This entry determines, by PET-OMAD-S calculations in UPET, the pressure at which Co3RuSi8 (R-3m) attains a lattice parameter a of 3.700 Å within 0.003 Å. I can only run calculations at the following settings: 0, 2.5, 5 and 7.5 GPa.

At 0 GPa the result is 3.753 Å. The value so far is too high. Since pressure usually shortens the lattice parameters, I move to 5 GPa, which gives 3.718 Å. Drawing a straight line through the two latest results, I expect the target at roughly 7.6 GPa. The nearest setting I can use is 7.5 GPa. It gives 3.699 Å. With this value inside the tolerance, the search is complete after three runs.